**Finding the biaxial strain in the (11-20) plane at which MgZn3O4 (P3m1) reaches a target density**

This section determines which biaxial strain in the (11-20) plane brings the density of MgZn3O4 (P3m1) to 4.806 g/cm³ within 0.005 g/cm³, using MACE-MPA-0 in MACE. Calculations are available only at -1, -0.5, 0, +0.5 and +1 %.

At 0 %, the starting point, the value is 4.781 g/cm³. So far the value is too low. It is known that stretching a crystal usually lowers its density. The next run accordingly used -0.5 % and obtained 4.804 g/cm³. The result is close enough to 4.806 g/cm³ to lie within the tolerance, so the search stops here.